## Which pressure gives FeCuP (P-62m) the density we want?

I want the density of FeCuP (P-62m) to come to 7.129 g/cm³, within 0.010 g/cm³, and I search for the pressure that achieves this with PBE calculations in VASP 6.6.1. For this exercise, runs are possible at 0, 2, 4 and 6 GPa only.

Starting at 0 GPa, I obtain 6.940 g/cm³.

The value so far is too low. Since pressure raises the density, I know which side to search on, and I try 4 GPa next. It gives 7.122 g/cm³. The result lies within the tolerance, so I am done after two runs.